Finding the biaxial strain in its plane that gives Bi5SbS9 (single layer) the wanted electron affinity

We want the biaxial strain in its plane at which Bi5SbS9 (single layer) has an electron affinity of 5.47 eV, give or take 0.02 eV. I used PBE in GPAW 26.7.0 to find it. Any run would have to use one of 0, +1, +2 and +3 %.

The first run, at +2 %, gives 5.51 eV. That is too high. One run doesn't show which way to go, so I made a second one at +3 %. It gives 5.59 eV. The result moved away from the target. The next run, at +1 % on the other side, gives 5.41 eV. So there is no setting that works. 5.47 eV lies between what +1 % and +2 % give, and they are adjacent. Both results are outside the tolerance. Of the two, +2 % is closer at 5.51 eV. A straight-line estimate gives about +1.6 % for the target.